## Which of the crystals of space group I-42m has the wanted formation energy

Which of 10 crystals of space group I-42m has a formation energy of -1.04 eV/atom, within 0.09 eV/atom? We calculate the formation energy for one candidate at a time, using HSE06 in VASP.

Earlier calculations give the mean nearest-neighbour distance of each candidate. The table below lists these values.

| candidate | mean nearest-neighbour distance (Å) |
|---|---|
| Ga2CdGeAs4 | 2.47 |
| InCd2CuSe4 | 2.53 |
| CdAg2SiTe4 | 2.64 |
| In4GeSb2Te | 2.72 |
| Li3NbO4 | 1.90 |
| Mg2AlAgS4 | 2.35 |
| MgZn2CdS4 | 2.40 |
| SrCaTi2O6 | 2.06 |
| NbCu3Te4 | 2.60 |
| NaAlHg2S4 | 2.39 |

Among crystals of space group I-42m, a larger mean nearest-neighbour distance has mostly gone with a higher formation energy in earlier results. This helps us decide which candidate to try.

We begin with Li3NbO4. Its formation energy comes out as -2.52 eV/atom. We are below the target, so the next crystal should have a larger mean nearest-neighbour distance. Mg2AlAgS4 fits, with 2.35 Å, and gives -1.23 eV/atom. A straight line through the last two results puts the target at a mean nearest-neighbour distance of about 2.42 Å. Of the crystals left, MgZn2CdS4 comes nearest, with 2.40 Å. It gives -1.03 eV/atom. We stop at MgZn2CdS4. Its value of -1.03 eV/atom meets the target of -1.04 eV/atom, after three runs in total.